Finding the strain along [1-100] under uniaxial stress that gives Bi2Te3 (R-3m) a chosen mean nearest-neighbour distance

The aim is to find the strain along [1-100] under uniaxial stress at which Bi2Te3 (R-3m) has a mean nearest-neighbour distance of 3.152 Å, within 0.001 Å. The runs were made with rVV10 in the unnamed plane-wave code. For this question the available settings are -3.6, -2.4, -1.2 and 0 %. No other values can be computed.

A first run is made at 0 %. It gives 3.161 Å. It is known that stretching a crystal usually moves its atoms apart. As the value obtained so far is too high, the search moves to -2.4 %, and the result there is 3.144 Å. The last two results, joined by a straight line, reach the target at about -1.3 %. A run at -1.2 %, the nearest setting, gives 3.152 Å. This meets the target of 3.152 Å within the tolerance, and no further runs are needed.